**Crystals of three elements: picking one by its volume per atom**

Out of 12 crystals of three elements, we look for one with a volume per atom of 14.959 Å³, within 0.500 Å³, and compute the volume per atom one candidate at a time with PBE in VASP 6.6.1. The mean atomic mass is known for each crystal, and we list it below:

| candidate | structure | mean atomic mass (u) |
|---|---|---|
| SrAuAs | P6_3/mmc | 119.8 |
| La2InNi2 | Pbam | 102.0 |
| Mn6InSn | P-6m2 | 70.4 |
| TaNb6C7 | P-6m2 | 58.7 |
| La2CoNi2 | Cmce | 90.8 |
| ZrNiCu | P-62m | 71.2 |
| Ti3CrN4 | P-6m2 | 31.5 |
| NbMoN2 | P-6m2 | 54.2 |
| Y4P3S | Pm-3m | 60.1 |
| Ga2FeAg | Amm2 | 75.8 |
| ZnSnO2 | P-4m2 | 54.0 |
| SrMgH4 | Cmc2_1 | 19.3 |

We lean on a trend from earlier results. In crystals of three elements, the ones with a higher mean atomic mass mostly show a larger volume per atom, and that tells us where to look.

We begin with SrAuAs and get 25.430 Å³. That is too high, so we pick a crystal with a lower mean atomic mass: TaNb6C7, at 58.7 u, which gives 11.624 Å³. The result is below the target, so we go for a higher mean atomic mass. With Ga2FeAg, at 75.8 u, we get 15.492 Å³. The linear estimate from our last two results points to a mean atomic mass of about 73.4 u. We take ZrNiCu, nearest at 71.2 u, and get 15.126 Å³. Here we find it: this is the crystal we are after.